The question addressed is at which strain along [100] under uniaxial stress the transverse strain of HgO (Pnma) comes to 0.566 %, within 0.070 %. It is answered with r2SCAN+rVV10 calculations in VASP. Calculations can be carried out at -1.5, -0.75, +0.75 and +1.5 % and at no other settings.

The first run, at +0.75 %, gives -0.349 %. The value obtained so far is too low. Since a crystal that is stretched in one direction usually shrinks across it, -0.75 % was run next, and 0.347 % was obtained. A linear estimate from the last two runs places the target at about -1.22 %. The run is made at -1.5 %, the nearest available setting, and gives 0.694 %. 0.566 % is bracketed by the results for -1.5 % and -0.75 %, two neighbouring settings, but neither result is within the tolerance, so no setting is found. The nearest result, 0.694 %, was obtained for -1.5 %. Interpolation along a straight line between the two gives about -1.22 %.